## Screening crystals of space group I4/mmm that contain sulfur by transverse speed of sound

Goal: among 15 crystals of space group I4/mmm that contain sulfur, find one with a transverse speed of sound of 1.87 km/s, within 0.05 km/s. Transverse speed of sound is calculated one candidate at a time with PBEsol in VASP. Mean atomic mass, already available, per candidate:

```
candidate   mean atomic mass (u)
TlNi2S2                     77.2
BaCu2S2                     65.7
Li6SeS2                     20.5
Pb4TeSe2S                  143.3
SnPb2SeS2                  112.7
K6SeS2                      42.0
Pb3SeS2                    127.4
Cd3PbSe2S2                  95.8
SnPb2S3                    104.9
TlCu2S2                     79.1
SnPb4Se2S3                 120.2
Pb5Se4S                    138.4
CdPb3Se2S2                 119.5
W2S5O                       68.0
Pb5Se3S2                   133.7
```

The choice follows a trend seen before in crystals of space group I4/mmm that contain sulfur. A higher mean atomic mass there mostly means a lower transverse speed of sound. Starting point BaCu2S2, result 2.43 km/s. This is too high, so a crystal with a higher mean atomic mass comes next: Cd3PbSe2S2, whose mean atomic mass is 95.8 u. It gives 2.12 km/s. A straight line through the last two results puts the target at a mean atomic mass of about 120.1 u. Closest remaining: SnPb4Se2S3 (120.2 u), giving 2.01 km/s. Result too high. Next candidate Pb3SeS2, mean atomic mass 127.4 u, higher than before. Result 2.00 km/s. The result is above target, so Pb5Se4S, with a higher mean atomic mass of 138.4 u, is next. It gives 1.93 km/s. Result too high. Next candidate Pb4TeSe2S, mean atomic mass 143.3 u, higher than before. Result 1.87 km/s. The result is close enough to 1.87 km/s, so this crystal is the one. Search finished.